Selection among crystals that contain nitrogen by quasiparticle mass enhancement

From a set of 10 crystals that contain nitrogen, a crystal with a quasiparticle mass enhancement of 1.5 is sought, with a tolerance of 0.1. The quasiparticle mass enhancement is computed for one candidate at a time using PBEsol+DMFT in w2dynamics. All calculations were performed on structures that had been relaxed beforehand with r2SCAN. DMFT describes the paramagnet at 600 K.

Values of the maximum lasting d-shell moment from earlier calculations are available for each candidate and are shown in the table below.

<table>
<tr><th>candidate</th><th>structure</th><th>max. lasting moment of a d shell (μB)</th></tr>
<tr><td>ZrV3N4</td><td>Pm-3m</td><td>0.92</td></tr>
<tr><td>V8N</td><td>P4_2/mnm</td><td>0.24</td></tr>
<tr><td>TaMoCN</td><td>Pmm2</td><td>0.00</td></tr>
<tr><td>TiGa3N4</td><td>Pm-3m</td><td>0.29</td></tr>
<tr><td>Ti2N</td><td>P-31m</td><td>0.13</td></tr>
<tr><td>Zr2NbN3</td><td>P-3m1</td><td>0.08</td></tr>
<tr><td>HfNbAlN3</td><td>P3m1</td><td>0.11</td></tr>
<tr><td>Hf3NbN4</td><td>Pmmm</td><td>0.10</td></tr>
<tr><td>Ti6NO2</td><td>P-31m</td><td>0.13</td></tr>
<tr><td>Mg2CrMoN4</td><td>P-6m2</td><td>0.15</td></tr>
</table>

For crystals that contain nitrogen, previous results indicate that the quasiparticle mass enhancement is mostly larger where the maximum lasting d-shell moment is larger. The next candidate is chosen on this basis. Starting with TaMoCN, the result obtained is 1.0. As the result is too low, a candidate with a larger maximum lasting d-shell moment is taken next. For TiGa3N4 (0.29 μB), the calculation gives 1.5. The target of 1.5 is met by TiGa3N4, which gives 1.5. In total, two runs were required.